Among 11 crystals of the NiAs type, I look for one with a mean nearest-neighbour distance of 2.63 Å, within 0.04 Å, calculating one candidate at a time with PET-MAD-S 1.6 in UPET 0.3.1. I start from the known mean atomic mass of the candidates, listed here.

| candidate | mean atomic mass (u) |
|---|---|
| AuSn | 158 |
| SnPb | 163 |
| CdTe | 120 |
| HgTe | 164 |
| PbC | 110 |
| TiN | 31 |
| SiGe | 50 |
| ZnTe | 96 |
| TiO | 32 |
| AgBi | 158 |
| TaN | 97 |

I let earlier results for crystals of the NiAs type guide the choice. In those, the mean nearest-neighbour distance is mostly larger where the mean atomic mass is higher.

For AuSn, the first candidate, the mean nearest-neighbour distance comes out at 2.84 Å.

The value is too high. Next is CdTe, with a lower mean atomic mass of 120 u, and it gives 3.06 Å.

CdTe breaks the rule of thumb and lands further from the target. The mean atomic mass is only part of it. Since the result lies above the target, I pick SiGe, whose mean atomic mass is lower at 50 u. It gives 2.61 Å.

This lies within the tolerance, so the search ends with this crystal after three runs.